# Which of the crystals of space group I4/mmm has the wanted volume per atom

This search goes through 16 crystals of space group I4/mmm to find a volume per atom of 15.40 Å³, within 0.70 Å³. We calculate the volume per atom with PBE in the unnamed plane-wave code for one crystal at a time. The known mean atomic mass of all candidates appears in the following table.

| candidate | mean atomic mass (u) |
|---|---|
| Cd2HgTe3 | 134.7 |
| Mg3Te2O | 57.4 |
| Al3Si2F | 26.0 |
| CaBe2 | 19.4 |
| CsNi2 | 83.4 |
| CdTeS4 | 61.4 |
| Ga2SnO2 | 58.0 |
| TaMn2F2 | 65.8 |
| Al2C | 22.0 |
| GeSb2 | 105.4 |
| Ag2Ir | 136.0 |
| Sn2Bi | 148.8 |
| Sn | 118.7 |
| CaC3 | 19.0 |
| GaIn3Sb2N2 | 85.7 |
| Ge2Sb3Se | 98.3 |

Earlier results for crystals of space group I4/mmm show that those with a higher mean atomic mass mostly have a larger volume per atom, and this guides the choice of the next candidate.

Starting with CdTeS4, we find a volume per atom of 22.49 Å³.

The result lies above the target. We therefore turn to CaC3, whose mean atomic mass of 19.0 u is lower, and obtain 11.01 Å³.

A linear estimate from the last two results points to a mean atomic mass near 35.2 u. The closest remaining candidate is Al3Si2F (26.0 u), which yields 19.65 Å³.

This is too high, so the next candidate has a lower mean atomic mass: CaBe2, with 19.4 u. It gives 15.86 Å³.

With this result, the search has found the crystal it needs.